Goal: an in-plane stress of -3.4 GPa for Pt3Te2Se4 (P3m1), within 0.3 GPa, by choosing the biaxial strain in the (0001) plane. Method: rev-vdW-DF2, run in VASP. Runs are available only at -2, -1, +1 and +2 %.

The first run, at +2 %, gives 3.1 GPa. At this point the value is too high. A known fact helps here: more stretching needs more tensile stress. It points the search toward +1 %. The value for +1 % is 1.6 GPa. Fitting a straight line to the last two runs gives about -2.3 %. So the next run is at -2 %. It gives -3.3 GPa. This meets the target within the tolerance. The search took three runs.